### A set minimum direct gap sought among crystals that contain silver

Task: find which of 10 crystals that contain silver had a minimum direct gap of 2.80 eV, within 0.10 eV. The minimum direct gap was calculated with GLLB-SC in GPAW 26.7.0, one candidate at a time. Before these runs, the structures had been relaxed using HSE06.

The table gives the known mean atomic mass of every candidate.

| candidate | structure | mean atomic mass (u) |
|---|---|---|
| AgGaS2 | I-42d | 60.4 |
| NaGa2AgTe4 | I-4 | 97.6 |
| AgInTe2 | I-42d | 119.5 |
| GaAgO2 | R-3m | 52.4 |
| AlAgSe2 | I-42d | 73.2 |
| Cs2AgBiCl6 | Fm-3m | 79.5 |
| GaAgTe2 | I-42d | 108.2 |
| AgGaS2 | P3m1 | 60.4 |
| AlAgTe2 | I-42d | 97.5 |
| AlAgS2 | P3m1 | 49.7 |

Among crystals that contain silver, a higher mean atomic mass had mostly gone with a smaller minimum direct gap in earlier results. The search was steered by this.

The search began with AgInTe2. Result: 0.66 eV. Result too low. Moved to a lower mean atomic mass with AlAgSe2 (73.2 u): 2.58 eV. Below target, so the search went to AgGaS2 (I-42d), whose mean atomic mass of 60.4 u is lower. Result: 2.31 eV. Contrary to the guide, AgGaS2 (I-42d) gave a result further from the target, which showed that the mean atomic mass was not all that counted. Search continued. To bring the value up toward the target, a lower mean atomic mass was tried: AlAgS2, at 49.7 u, which gave 3.21 eV. Fitting a straight line to the last two results pointed to a mean atomic mass of about 54.6 u. Next was GaAgO2, with 52.4 u, the nearest available. Result: 2.82 eV. The value fell within the tolerance, so the search ended with this crystal.